The question here is at which strain along [001] under uniaxial stress the volume per atom of HfWO5 (Pm) reaches 13.489 Å³, within 0.020 Å³. It is answered with PET-OMAD-S calculations in UPET 0.3.1. Calculations for this entry are available only at -1.2, 0, +1.2 and +2.4 %.

At 0 %, the starting point, the calculation yields 13.616 Å³.

So far the result is too high. It is known that stretching a crystal usually gives it more volume, so -1.2 % is the natural next step, and it gives 13.503 Å³. This result lies within the tolerance, and the search ends.